With PET-OMat-S in UPET 0.3.1, 12 crystals that contain zirconium are calculated one at a time until a Debye temperature within 10 K of 264 K is found. The candidates and their mean nearest-neighbour distance, as obtained in earlier calculations, are set out below.

| candidate | mean nearest-neighbour distance (Å) |
|---|---|
| ZrWN2 (P-3m1) | 2.23 |
| Zr2Hf3CN4 (R3m) | 2.28 |
| ErZrHf2 (Pmm2) | 3.19 |
| ZrHf3Ti2N6 (Pm) | 2.20 |
| Zr3Hf2N5 (C2/m) | 2.25 |
| Zr2CuPt (P4/mmm) | 2.86 |
| Zr3Co3SiGe2 (P-62m) | 2.54 |
| Zr2TaNbC2N2 (Pm) | 2.24 |
| ZrGeN2 (P4/mmm) | 2.30 |
| ZrGaAu (half-Heusler) | 2.73 |
| ZrHfMoN3 (P3m1) | 2.21 |
| ErZrC4 (Pmmm) | 1.90 |

For crystals that contain zirconium, previous results show that the Debye temperature is mostly lower where the mean nearest-neighbour distance is larger. The next candidate is chosen with this in mind.

Candidate 1: ZrHfMoN3. Result: 447 K. The result exceeds the target. The next candidate therefore has a larger mean nearest-neighbour distance: ZrGaAu (2.73 Å), which gives 272 K. This crystal meets the target of 264 K, which concludes the search after two runs.